## Dependence of the volume per atom of NaLi2CuO2 (I4mm) on biaxial strain in the (001) plane

Using PBEsol in Quantum ESPRESSO, we search for the biaxial strain in the (001) plane at which NaLi2CuO2 (I4mm) has a volume per atom of 11.78 Å³, to within 0.04 Å³. Calculations are available only at -3, -1.5, 0, +1.5 and +3 %.

At 0 %, the first calculation yields 11.50 Å³. The value so far is too low. Since stretching a crystal usually gives it more volume, the next run used +3 %, which gave 11.96 Å³. A straight line through the last two runs reaches the target at about +1.8 %. The nearest available setting, +1.5 %, gives 11.76 Å³. The target of 11.78 Å³ is thus met within the tolerance, and the search stops here.